### Which of the iodine-doped crystals that contain selenium has the maximum gap near the Fermi level we want

Which of these 11 iodine-doped crystals that contain selenium has a maximum gap near the Fermi level of 1.8 eV, within 0.1 eV? We'll check them one by one, using PBEsol in GPAW. The table below shows the distance to the site's neighbours for each candidate. We have these from earlier calculations.

| candidate | crystal structure | defect | mean distance to neighbours (Å) |
|---|---|---|---|
| Mn2SeS | R-3m | I-doped, cell of 28 atoms | 2.9238 |
| Na3AsSe3 | P2_13 | I-doped, cell of 28 atoms | 3.0257 |
| Zn2TeSe | P3m1 | I-doped, cell of 36 atoms | 2.8071 |
| Ge2SnTe2Se | P3m1 | I-doped, cell of 24 atoms | 3.0427 |
| BiSbTeSe2 | – | I-doped, sheet, cell of 20 atoms | 3.1954 |
| HfSeS | – | I-doped, sheet, cell of 36 atoms | 2.9838 |
| Ge2TeSe | R3m | I-doped, cell of 32 atoms | 3.0810 |
| LiGaSe2 | Pna2_1 | I-doped, cell of 32 atoms | 2.8036 |
| Cd2TeSe | R3m | I-doped, cell of 28 atoms | 3.0398 |
| Al4Te2SeS | – | I-doped, sheet, cell of 32 atoms | 2.8916 |
| GaSe | – | I-doped, sheet, cell of 36 atoms | 2.7947 |

Earlier results on iodine-doped crystals that contain selenium tell us something. Distances to the site's neighbours and maximum gaps near the Fermi level mostly move in opposite directions there. A larger distance to the site's neighbours points to a smaller maximum gap near the Fermi level. That guides the search.

Start with I-doped Cd2TeSe. It comes out at 0.3 eV. Below target. Next is I-doped GaSe, whose distance to the site's neighbours is smaller, at 2.7947 Å. We get 1.8 eV. That is within the tolerance of the target. So we have found it, after two runs.